Calculations with PBEsol in the unnamed code determine which pressure brings the mean nearest-neighbour distance of BP (wurtzite) to 1.9432 Å, within 0.0020 Å. The settings at which a run can be performed are 0, 2.5, 5, 7.5 and 10 GPa, and no intermediate values are available.

The search starts at 0 GPa, which gives 1.9520 Å. 5 GPa is chosen next because the value so far is too high and pressure usually brings the atoms closer together. It gives 1.9341 Å.

A straight line through the two latest results gives about 2.5 GPa. The nearest setting that can be used is 2.5 GPa. It gives 1.9428 Å. Result 1.9428 Å at 2.5 GPa satisfies the target. The search ends after three runs.